### Strain along [001] under uniaxial stress and the mean nearest-neighbour distance of SrZrTiPbO6 (P4mm)

This section asks one question. What strain along [001] under uniaxial stress gives SrZrTiPbO6 (P4mm) a mean nearest-neighbour distance of 2.1017 Å, within 0.0007 Å? Runs with MACE-MPA-0 in MACE 0.3.16 settle it. The calculations can be done at -3, -1.5, 0, +1.5 and +3 % only.

The search begins at 0 %, with a result of 2.0990 Å.

This lies below the target. To learn which way to go, a second run follows at −1.5 %. It yields 2.1022 Å.

This is within the tolerance, and the search ends.

Interpolation between the runs puts an exact value of 2.1017 Å near −1.27 %.